# Screening crystals that contain calcium for a target bulk modulus

Which of 11 crystals that contain calcium has a bulk modulus of 67.45 GPa, within 1.00 GPa? To answer this, the bulk modulus of one candidate after another is calculated with PET-OMAD-S+D3(BJ) in UPET. Previous calculations supply the volume per atom of all candidates, as shown in the table below.

| candidate | structure | volume per atom (Å³) |
|---|---|---|
| Ca3Ag3Sb2As | P-62m | 21.6 |
| CaMg2Cl6 | C2/m | 22.6 |
| CaTiO3 | cubic perovskite | 11.1 |
| SrCaAsBr | P4/mmm | 27.0 |
| CaMgPb2P4 | I-4 | 27.2 |
| CaMgAlAgS4 | I-4 | 22.5 |
| Na4SrCaV8O24 | P422 | 13.7 |
| SrCaPBr | P4/mmm | 26.0 |
| Ca3Ag3SbAsP | P-6 | 20.1 |
| CaCl2 | fluorite | 23.4 |
| Sr2Ca2AsPBr2 | I4/mmm | 26.5 |

In earlier results for crystals that contain calcium, candidates with a larger volume per atom have mostly had a lower bulk modulus. This is used here to narrow the choice. The first candidate is SrCaPBr, and its bulk modulus comes out as 51.65 GPa. Since the last result is too low, CaCl2 is chosen next for its smaller volume per atom of 23.4 Å³. The calculation gives 45.42 GPa. Against the rule of thumb, CaCl2 gave a value further from the target. The volume per atom alone does not decide the outcome, and the search goes on. As the result falls short of the target, we turn to a crystal with a smaller volume per atom, namely Ca3Ag3SbAsP (20.1 Å³), which yields 74.43 GPa. A straight line through the last two results puts the target at a volume per atom of about 20.9 Å³. Of the crystals left, Ca3Ag3Sb2As comes nearest (21.6 Å³), and it gives 66.90 GPa. This crystal meets the requirement, and the search is complete after four runs.